# Target Fermi velocity of Sn (bcc) and the corresponding pressure

We require the pressure that brings the Fermi velocity of Sn (bcc) to 15.81 ×10⁵ m/s (tolerance 0.05 ×10⁵ m/s). Runs were made with VASP 6.6.1 at the r2SCAN level. Calculations can only be run at the following settings: 0, 1.5, 3 and 4.5 GPa.

The initial run was made at 0 GPa and gave 15.45 ×10⁵ m/s. Because the first setting was at the edge of the range and its value was too low, the remaining settings all lie in one direction. 3 GPa follows and returns 16.11 ×10⁵ m/s. A straight line through the last two runs suggests 1.6 GPa. The nearest setting that can be used is 1.5 GPa, giving 15.81 ×10⁵ m/s. This is within tolerance of the target, so the search ends after three runs.